The search is for one of 12 crystals of space group Im-3m that contain tantalum with a volume per atom of 15.23 Å³, give or take 0.60 Å³. Each candidate is calculated in turn with PBE in VASP.

The table below gives the mean atomic mass, which is known for all candidates:

```
candidate  mean atomic mass (u)
Ta4Mo                       164
TaTl6                       201
Ti4Ta                        74
Sm3Ta                       158
TaIn4                       128
Ta4H3                       104
TiTa4                       154
Ta4O                        148
Ta6Mo                       169
Ta4Ge                       159
Hf4Ta                       179
Li5Ta3                       72
```

Among crystals of space group Im-3m that contain tantalum, a higher mean atomic mass has mostly gone together with a larger volume per atom in earlier results. That helps decide which candidate to try.

The first candidate is TiTa4, with a volume per atom of 21.08 Å³. The value lies above the target. A crystal with a lower mean atomic mass should help, so TaIn4 (128 u) is next, giving 28.35 Å³. So TaIn4 went the wrong way. The rule of thumb does not always hold, and the mean atomic mass is only part of the picture. Since the value is too high, the next candidate should have a lower mean atomic mass. Li5Ta3 (72 u) is chosen and gives 15.32 Å³. This crystal fits the target of 15.23 Å³, and the search ends here.